For Si (P6_3/mmc), the aim is a mean nearest-neighbour distance of 2.3289 Å within 0.0030 Å, reached by varying the pressure. The runs use PET-OMat-S in UPET 0.3.1. Runs can be carried out at 0, 2, 4 and 8 GPa, and at no other setting.

Starting at 0 GPa, the calculation returns 2.3633 Å.
Physical reasoning fixes the next step. The present value is too high, and pressure usually brings the atoms closer together, so the search continues with 4 GPa, giving 2.3310 Å.
This value lies within the tolerance of the target, so the search stops here.